The aim was to identify, among 9 crystals that contain barium, a crystal whose elastic constant C44 is 15.09 GPa to within 3.00 GPa, with each candidate calculated in turn by PBEsol in VASP. The following table collects the formation energies of the candidates, which are known from earlier calculations.

```
candidate,formation energy (eV/atom)
BaZn2P2 (I4/mmm),-0.669
Ba2NbVO6 (P4/mmm),-2.907
BaSrAsCl (P4/mmm),-1.650
Ba2ZrNbO6 (Fm-3m),-3.173
BaNaTi2O6 (P4/mmm),-2.785
BaSrNF (R3m),-1.850
Ba2PCl (R-3m),-1.710
BaO (NiAs type),-2.638
BaNbPO2 (P4/mmm),-1.949
```

For crystals that contain barium, earlier results indicate that the elastic constant C44 is mostly lower where the formation energy is higher. We use this to guide the choice.

For the first candidate, BaNbPO2, the calculation gives 48.42 GPa. The value lies above the target, and the next candidate, BaSrAsCl, has a higher formation energy of -1.650 eV/atom. It yields 13.37 GPa. This matches the target of 15.09 GPa within the tolerance, so this crystal is the one in question.